Finding the strain along [111] under uniaxial stress that gives AcH2 (fluorite) the wanted maximum zone-centre phonon frequency without LO shift

Using r2SCAN in VASP, we look for the strain along [111] under uniaxial stress at which AcH2 (fluorite) reaches a maximum zone-centre phonon frequency without LO shift of 941.2 cm⁻¹, allowing 1.0 cm⁻¹ either way. The available settings are -2.25, -1.5, -0.75 and 0 %, and no others can be run.

We start at -0.75 % and get 951.0 cm⁻¹. The value is too high, but one run does not show the direction. We try -1.5 % next and get 959.5 cm⁻¹. A linear estimate based on the last two runs lands at about +0.11 %. The run at the nearest setting, 0 %, gives 941.7 cm⁻¹. With that, the result is inside the tolerance and no further runs are needed.